The target is a formation energy of −2.32 eV/atom, with a tolerance of 0.06 eV/atom, among 11 crystals that contain aluminium. Each candidate is calculated separately with PBEsol in VASP 6.6.1.

The volume per atom of each candidate is already known from earlier calculations:

\begin{tabular}{lrr}
\hline
candidate & structure & volume per atom (Å³) \\
\hline
Sc3AlIn2N6 & P31m & 13.8 \\
Al4Ni3Cu3Ag2 & P3m1 & 12.9 \\
TiAlAg6 & Pmm2 & 16.3 \\
Al7NiPt2Ru4 & P4mm & 13.3 \\
AlFeBi2O6 & Fm-3m & 10.6 \\
AlP & NiAs type & 15.9 \\
Al6Ni2CuPt3 & Cmmm & 13.3 \\
Al6GaSb7 & I-4m2 & 29.2 \\
ScAl4InN6 & P3m1 & 11.9 \\
TiAl2PbO6 & P4/mmm & 9.9 \\
TaAl2Ru & I4/mmm & 15.1 \\
\hline
\end{tabular}

Earlier results for crystals that contain aluminium show that those with a larger volume per atom mostly have a higher formation energy. That guides the choice of the next candidate. The first candidate is Al6Ni2CuPt3, with a formation energy of −0.74 eV/atom. That is too high, so the next pick has a smaller volume per atom: AlFeBi2O6, with 10.6 Å³. It gives −1.63 eV/atom. The result is above the target, so I moved to a crystal with a smaller volume per atom, namely TiAl2PbO6 at 9.9 Å³. It gives −2.31 eV/atom. That result is within the tolerance of the target, so this is the crystal the search was after.